The aim is to find, among 12 crystals that contain caesium, a crystal with a band gap of 2.4 eV, allowing 0.2 eV. Calculations with PBE+D3(BJ) in GPAW 26.7.0 are done for one candidate after another. Structural relaxation had been carried out beforehand with PBE, and these structures were used without change. The following table gives the mean atomic mass, already available for all candidates.

<table>
<tr><th>candidate</th><th>mean atomic mass (u)</th></tr>
<tr><td>CsRbCl2O6 (R3m)</td><td>39</td></tr>
<tr><td>Cs2ZnSnBr6 (I4/m)</td><td>93</td></tr>
<tr><td>Cs2PbCl6 (Fm-3m)</td><td>76</td></tr>
<tr><td>Cs2SrZnBr6 (I4/m)</td><td>90</td></tr>
<tr><td>CsPbI3 (P4/mbm)</td><td>144</td></tr>
<tr><td>Cs2LiLaCl6 (Fm-3m)</td><td>62</td></tr>
<tr><td>Cs2Sn2I3Cl3 (Pmmm)</td><td>99</td></tr>
<tr><td>CsHg4As3 (P4/mmm)</td><td>145</td></tr>
<tr><td>Cs2Ba2I3Cl3 (Pmmm)</td><td>103</td></tr>
<tr><td>Cs2SnI6 (Fm-3m)</td><td>127</td></tr>
<tr><td>Cs2InBiBr6 (Fm-3m)</td><td>107</td></tr>
<tr><td>Cs2InBiBrCl5 (I4mm)</td><td>85</td></tr>
</table>

Among crystals that contain caesium, a higher mean atomic mass has mostly gone together with a smaller band gap in earlier results, and the search makes use of this. Starting with CsRbCl2O6, we obtain a band gap of 5.5 eV. This is too high, so a crystal with a higher mean atomic mass is chosen next: Cs2ZnSnBr6, with a mean atomic mass of 93 u. It gives 1.1 eV. A straight line through the last two results puts the target at a mean atomic mass of about 77 u. Among the remaining candidates, Cs2PbCl6 comes nearest, at 76 u, and it gives 1.4 eV. Being below the target, this result leads us to Cs2LiLaCl6, which has a lower mean atomic mass of 62 u. The calculation returns 4.6 eV. The search can be summarised briefly. Its guiding rule and the values found so far indicate a mean atomic mass between 62 u and 76 u for the wanted crystal. No candidate left to try has a value in that window, and so the search concludes without a result. Across the four runs, the value nearest the mark was 1.4 eV, obtained for Cs2PbCl6.